ZrO2 (Pca2_1): density against biaxial strain in the (001) plane

Aim: find the biaxial strain in the (001) plane at which ZrO2 (Pca2_1) has a density of 6.205 g/cm³, within 0.020 g/cm³. Method: PBEsol, run in Quantum ESPRESSO. No setting other than -2, -1, 0, +1 and +2 % can be run.

The search begins at -2 %, which gives 6.239 g/cm³.

The value so far is too high. Since stretching a crystal usually lowers its density, the next setting is -1 %, on the side this points to. It gives 6.157 g/cm³.

The search ends without a match. -2 % and -1 % are neighbours among the available settings, and their results bracket 6.205 g/cm³, yet both fall outside the tolerance. The closer one is -2 %, with 6.239 g/cm³. Linear interpolation puts the target at about -1.6 %.